Finding the biaxial strain in the (100) plane that gives HfNbPb2O6 (P4/mmm) a set volume per atom

Goal: a volume per atom of 13.96 Å³ ± 0.02 Å³ for HfNbPb2O6 (P4/mmm), by varying the biaxial strain in the (100) plane. Calculations: PBEsol, VASP 6.6.1. Runs can be made at 0, +0.75, +1.5 and +2.25 % only.

A first run at 0 % yields 13.52 Å³. Value too low. Since stretching a crystal usually gives it more volume, next: +0.75 %, giving 13.67 Å³. The last two runs, joined by a straight line, point to about +2.20 %. At +2.25 %, the closest available, the result is 13.96 Å³. The target of 13.96 Å³ is met within the tolerance, and the search stops here.

In order, the runs were as follows.

\begin{tabular}{lr}
\hline
strain (\%) & volume per atom (Å³) \\
\hline
0 & 13.52 \\
0.75 & 13.67 \\
2.25 & 13.96 \\
\hline
\end{tabular}